### Search for the biaxial strain in the (001) plane that yields a specified density in W3MoO12 (P4/mmm)

Calculations with PBEsol, performed in Quantum ESPRESSO 7.5, are used to find the biaxial strain in the (001) plane that brings the density of W3MoO12 (P4/mmm) to 6.222 g/cm³ within 0.010 g/cm³. Only the settings -1, -0.5, 0, +0.5 and +1 % could be sampled in the runs.

A first run at 0 % gives 6.337 g/cm³. Because stretching a crystal usually lowers its density, and the current value is too high, the search was moved to +1 %. There, 6.221 g/cm³ was obtained. The value of 6.221 g/cm³ at +1 % lies within the tolerance, so the search is concluded after two runs. By interpolating between the calculated points, a setting of about +0.991 % is estimated for a value of exactly 6.222 g/cm³.